Aim: find which of 10 crystals with the cubic perovskite structure has a Debye temperature of 115.13 K, within 10.00 K. The Debye temperature is calculated with PET-MAD-S 1.6 in UPET 0.3.1, one candidate at a time.

Earlier calculations give the mean nearest-neighbour distance of each candidate. The table lists them.

| candidate | mean nearest-neighbour distance (Å) |
|---|---|
| KMgF3 | 2.152 |
| BaNbO3 | 2.221 |
| RbMgF3 | 2.196 |
| CsSrF3 | 2.579 |
| NaMoSe3 | 2.700 |
| NaMgF3 | 2.104 |
| CsMgF3 | 2.269 |
| SrTiO3 | 2.115 |
| BaLiH3 | 2.159 |
| BaTaO3 | 2.212 |

Earlier data on crystals with the cubic perovskite structure: mean nearest-neighbour distance and Debye temperature mostly move in opposite directions. So a larger mean nearest-neighbour distance points to a lower Debye temperature. This guides the selection.

Run 1 is for KMgF3. It gives 580.84 K. The result is too high. Next is a crystal with a larger mean nearest-neighbour distance: NaMoSe3, with 2.700 Å. It gives 116.45 K. This crystal is the one sought. The search ends.